Here we have 11 crystals of space group R-3, and we want the one whose density is 6.52 g/cm³, within 0.10 g/cm³. We'll compute density candidate by candidate with rev-vdW-DF2 in VASP 6.6.1.

Here's the mean atomic mass of each candidate, which we already know:

| candidate | mean atomic mass (u) |
|---|---|
| CoPSe3 | 65.36 |
| SnPS3 | 49.17 |
| AgBiP2Se6 | 85.26 |
| NiPTe3 | 94.49 |
| Si2H2O3 | 15.17 |
| LiCoPO4 | 22.98 |
| GeSiO3 | 29.74 |
| Sn2S3O12 | 30.92 |
| NiBr3 | 74.60 |
| CrSiTe3 | 92.58 |
| GeBiTe3 | 132.88 |

Earlier results for crystals of space group R-3 show that those with a higher mean atomic mass mostly have a higher density. We can use that to guide the choice.

The first candidate is AgBiP2Se6, which gives 5.55 g/cm³. This is too low. A crystal with a higher mean atomic mass is next. This is NiPTe3, with a mean atomic mass of 94.49 u. It gives 6.56 g/cm³. This one meets the target of 6.52 g/cm³ within the tolerance, which makes it the crystal we were after.